Screening crystals of two elements by maximum zone-centre phonon frequency without LO shift

The goal is a maximum zone-centre phonon frequency without LO shift of 535.8 cm⁻¹, within 30.0 cm⁻¹. The candidates are 16 crystals of two elements. We calculate them one after the other with RPBE, using SIESTA.

Earlier calculations give the volume per atom of each candidate. The table lists them.

```
candidate     structure  volume per atom (Å³)
SiO2           I4_1/amd                 8.998
NbN           rock salt                11.011
Ta2O5              Cmmm                14.295
RhW              P4/mmm                15.145
Al2Ni              Immm                13.556
CoAg            WC type                15.326
CoSi              P2_13                11.065
Ga2Pt      antifluorite                18.737
Al2Pt      antifluorite                17.996
NiSi2          fluorite                13.802
FeSi2            P4/mmm                12.735
AlSb        zinc blende                30.938
RuO2             rutile                10.885
GaAs        zinc blende                25.150
Al3Cu              C2/m                15.318
TiO2           I4_1/amd                11.973
```

Among crystals of two elements, the maximum zone-centre phonon frequency without LO shift is mostly lower where the volume per atom is larger. This is known from earlier results. We choose candidates with it in mind.

1. We start with TiO2. Its maximum zone-centre phonon frequency without LO shift comes out as 588.2 cm⁻¹.
2. This is too high. So we pick a crystal with a larger volume per atom: NiSi2, with 13.802 Å³. It gives 309.0 cm⁻¹.
3. A straight line through the last two results puts the target at a volume per atom of about 12.316 Å³. Of the crystals left, FeSi2 comes nearest, with 12.735 Å³. It gives 539.4 cm⁻¹.

This matches the target of 535.8 cm⁻¹. The search ends here.